Target lattice parameter c for SiGe2Sn (R3m): search over share of Ge replaced by C

For SiGe2Sn (R3m), the share of Ge replaced by C giving a lattice parameter c of 18.6250 Å within 0.2000 Å is located by calculations with PBE in VASP. Calculations are available only at the following settings: 0, 25, 50 and 100 %.

Run 1 is made at 100 % and gives 16.5096 Å. The first run used the extreme setting at one end of the available range, and its value was already too low. Only settings on one side of it could therefore raise the value, and the next run used 50 %, which gave 18.5462 Å. The run at 50 % gives 18.5462 Å, which meets the target of 18.6250 Å. The search took two runs.